The target is a bulk modulus of 230 GPa within 5 GPa. Candidates are 9 crystals that contain carbon, calculated successively with PET-OMAD-S in UPET 0.3.1. From earlier calculations, the candidates have the following volumes per atom:

```
candidate  structure  volume per atom (Å³)
NbAl2C3         Immm                 10.14
Si7C3           Imm2                 13.54
Zr2CN         P4/mmm                 12.23
ZrVWC2           R3m                 11.95
Si3GeC2         P3m1                 12.98
W6C5            C2/m                 10.74
TiSiC2        P6_3mc                 11.64
HfTaC2        P4/mmm                 11.50
Sc2PC2        I4/mmm                 12.32
```

Earlier results for crystals that contain carbon show that a larger volume per atom mostly goes with a lower bulk modulus, which guides the choice.

1. We start with Si7C3, whose bulk modulus comes out as 138 GPa.
2. Since the value lies below the target, we turn to Zr2CN, whose volume per atom is smaller at 12.23 Å³. It gives 231 GPa.

With this result, the crystal matching 230 GPa is found.